We determine the biaxial strain in the (0001) plane at which the mean nearest-neighbour distance of GaInS2 (P-6m2) reaches 2.456 Å within 0.001 Å, using PBE+D3(BJ) calculations in VASP. Calculations are available only at the following settings: 0, +0.75, +1.5 and +2.25 %.

At +2.25 %, the initial calculation yields 2.463 Å.

It is known that stretching a crystal usually moves its atoms apart. As the value so far is too high, the search moves to +1.5 %, which gives 2.455 Å. This agrees with the target within the tolerance. The search ends after two runs.